## Progress on finding the strain along [0001] under uniaxial stress that gives In2AsP (P3m1) the wanted volume per atom

The question for this part of the work was at what strain along [0001] under uniaxial stress the volume per atom of In2AsP (P3m1) comes to 26.55 Å³, within 0.01 Å³. We answered it with PBEsol calculations in VASP 6.6.1. The calculations could only be carried out at -1.5, -1, -0.5 and 0 %, so the answer has to be read from these settings.

The first run, at 0 %, gave 26.77 Å³. Since stretching a crystal usually gives it more volume, and the value found so far was too high, the search shifted to -1 %, where the result was 26.62 Å³. A linear estimate from the latest two points places the target at roughly -1.47 %, and the run at the nearest setting, -1.5 %, returned 26.55 Å³. That is close enough to the target of 26.55 Å³, and no further runs were needed.

For reference, every run mentioned above is collected in the following table in the order it was carried out.

| strain (%) | volume per atom (Å³) |
|---|---|
| 0 | 26.77 |
| -1 | 26.62 |
| -1.5 | 26.55 |